**Finding the thickness of a film with (110) faces at which ZnS (zinc blende) reaches a target electron affinity**

Target: an electron affinity of 3.702 eV ± 0.020 eV for ZnS (zinc blende). Runs with WC in PySCF 2.15.1 vary the thickness of a film with (110) faces until the target is met. These calculations use structures relaxed earlier with r2SCAN. Runs are possible only at 3.8, 5.7, 7.6 and 9.5 Å.

The first run, at 5.7 Å, gives 3.603 eV. That is too low. One run does not show which way to go, so a second run follows at 3.8 Å. It gives 3.292 eV. The result moves further from the target, so we switch to the other side and run at 7.6 Å. It yields 3.655 eV. The step moves toward the target but stops short, so we go further, to 9.5 Å, and obtain 3.715 eV. The value falls within the tolerance. No further run is needed.